Finding the share of Pd replaced by Pt that gives CoPdO2 (R-3m) a chosen density

The question now is at which share of Pd replaced by Pt the density of CoPdO2 (R-3m) reaches 11.81 g/cm³, to within 0.20 g/cm³. I answer it with PET-OMAD-S calculations in UPET 0.3.1. Runs are possible at 0, 33.3, 66.7 and 100 %, and at no other settings.

At 33.3 % I obtain 9.36 g/cm³. The value is too low. With only one run I cannot yet tell in which direction to move, so I make a second run at 66.7 %, which gives 10.58 g/cm³.

That moved in the right direction, though not far enough. The next run is at 100 %, further on, and gives 11.79 g/cm³. The result lies within the tolerance of the target, so I am done after three runs.